### Screening crystals of two elements for a target effective electron mass

This section searches 14 crystals of two elements for an effective electron mass of 1.19 mₑ, with a tolerance of 0.04 mₑ. The effective electron mass is calculated for each candidate in turn, with PBEsol in GPAW 26.7.0.

Earlier calculations give the minimum direct gap of each candidate, as listed below.

```
candidate           minimum direct gap (eV)
BSb (zinc blende)                      2.76
SiGe (zinc blende)                     1.58
CuH (wurtzite)                         1.41
SiO2 (P2_1/c)                          5.85
Au2Se (Pn-3m)                          1.65
HfO2 (I4_1/amd)                        4.57
CaS (rock salt)                        3.04
ZnS (wurtzite)                         2.16
WN2 (Fd-3m)                            0.68
Si3C5 (P-43m)                          1.26
Lu2S3 (Pnma)                           0.44
CO2 (C2/c)                             5.61
SiGe (P6_3/mmc)                        0.62
CO2 (P3_221)                           6.31
```

In earlier results for crystals of two elements, minimum direct gap and effective electron mass have mostly risen together, a larger minimum direct gap going with a larger effective electron mass. This helps decide which candidate to try.

The calculation for CuH, the first candidate, gives 0.44 mₑ.

That is too low, so a crystal with a larger minimum direct gap comes next: CaS, whose minimum direct gap is 3.04 eV. It gives 0.40 mₑ.

This step, to CaS, went against the rule of thumb and away from the target. The minimum direct gap is therefore not everything, and the search continues. To bring the value up, a crystal with a larger minimum direct gap is chosen: CO2 (C2/c), at 5.61 eV. It gives 0.96 mₑ.

The value falls short of the target. Next is CO2 (P3_221), which has a larger minimum direct gap (6.31 eV), and it gives 1.21 mₑ.

With this result the target is met, and the search among the crystals is complete.